The question is at which pressure the lattice parameter b of Ca3Zn4As4 (Immm) comes to 8.1952 Å, within 0.0200 Å. The runs use PBEsol in VASP. Only the settings 0, 2.5, 5 and 10 GPa can be computed.

First run at 5 GPa. Result: 8.0100 Å. Result so far: too low. From physics, pressure usually shortens the lattice parameters. The search therefore continues with 2.5 GPa, which gives 8.0989 Å. Drawing a straight line through the last two results points to about -0.2 GPa. The next run is at 0 GPa, the nearest possible. It gives 8.2023 Å. The target 8.1952 Å is met within the tolerance. The search ends here.